## Search among crystals that contain tungsten for a target formation energy

Target: formation energy of −0.7057 eV/atom (tolerance 0.0200 eV/atom). Candidates: 14 crystals that contain tungsten. Method: PBE+D3(BJ), VASP 6.6.1, one candidate per run. Earlier calculations give the following volume per atom for each candidate.

| candidate | structure | volume per atom (Å³) |
|---|---|---|
| TaWSe2S2 | P3m1 | 19.3 |
| TaWTe2Se2 | P-6m2 | 22.5 |
| TaPtW2Se8 | P-6m2 | 20.4 |
| W3MoTeS7 | Cm | 18.4 |
| NbW3S8 | Pmm2 | 17.6 |
| ZrWSe2S2 | Pm | 20.7 |
| VWSe4 | P-3m1 | 19.5 |
| TiNbW2Se8 | P3m1 | 20.5 |
| VW3Se7S | P3m1 | 19.4 |
| WS2 | P6_3/mmc | 17.4 |
| W2MoTeS5 | Cm | 18.6 |
| WMoSeS3 | Pm | 18.0 |
| Re3WSe2S6 | P3m1 | 17.8 |
| TiWMo2Se8 | P-6m2 | 20.0 |

Trend used for selection, valid for crystals that contain tungsten: a larger volume per atom usually goes with a higher formation energy, according to earlier results.

The search starts with W2MoTeS5, which gives −0.8041 eV/atom.

Since the value is below the target, TaWSe2S2 is chosen for its larger volume per atom (19.3 Å³). Result: −0.8510 eV/atom.

For TaWSe2S2, the deviation from the target increased despite the trend in volume per atom. The rule of thumb does not hold in every case. Since the value is below the target, TiNbW2Se8 is chosen for its larger volume per atom (20.5 Å³). Result: −0.7240 eV/atom.

With −0.7240 eV/atom, TiNbW2Se8 meets the target of −0.7057 eV/atom after three runs.